Target lattice parameter c of TaAlO4 (P-4m2): determination of the pressure

The pressure is sought at which TaAlO4 (P-4m2) has a lattice parameter c of 5.249 Å within 0.005 Å. Each run is a MACE-MPA-0 calculation in MACE 0.3.16. Settings other than 0, 1.5, 3, 4.5 and 6 GPa are not available.

The first run, at 0 GPa, gives 5.271 Å. So far the value is too high, and pressure usually shortens the lattice parameters. This points to 1.5 GPa, which gives 5.246 Å. The result is within the tolerance, so the search stops here, after two runs. Between the runs, interpolation gives 5.249 Å at about 1.32 GPa.